Target: a formation energy of -0.580 eV/atom, within 0.080 eV/atom. Candidates: 8 crystals that contain calcium. Each is calculated in turn with SevenNet-l3i5 in SevenNet 0.13.0. For each candidate, the mean nearest-neighbour distance was calculated earlier. The table below collects these values.

| candidate | structure | mean nearest-neighbour distance (Å) |
|---|---|---|
| CaAl2C2 | P-3m1 | 2.188 |
| CaCd2P2 | P-3m1 | 2.716 |
| CaCuTeO | Pmmm | 2.363 |
| CaOsO3 | I4/mcm | 2.070 |
| SrCaMg4Bi4 | P2/m | 3.039 |
| Ca3As2O8 | R-3m | 1.849 |
| CaSO4 | Cmcm | 1.638 |
| BaCa5 | C2/m | 3.969 |

Earlier results cover crystals that contain calcium. Within this group, the formation energy is mostly higher when the mean nearest-neighbour distance is larger. This trend guides the next choice. Run 1: CaOsO3. Result: -1.688 eV/atom. The result falls short. The search moves to a larger mean nearest-neighbour distance. The candidate is SrCaMg4Bi4, at 3.039 Å. The result is -0.538 eV/atom. With -0.538 eV/atom, SrCaMg4Bi4 matches the target of -0.580 eV/atom. No further candidates are calculated.